Using PBEsol in the unnamed plane-wave code, we look for the biaxial strain in the plane normal to [001] that brings the volume per atom of Hf (hcp) to 22.7 Å³, allowing a tolerance of 0.1 Å³. It should be kept in mind that the calculations were restricted to 0, +0.93, +2.08 and +4.07 %.

At 0 %, the initial run returns 21.6 Å³. The current value is too low, and the physics offers a clear guide here: stretching a crystal usually gives it more volume. Following this, the search turns to +2.08 %, where the value is 22.2 Å³. A linear estimate from the last two results places the target near +3.81 %. We therefore run at +4.07 %, the closest available setting, and obtain 22.8 Å³. That result is close enough to the target, so no further runs are needed. In total the search took three runs.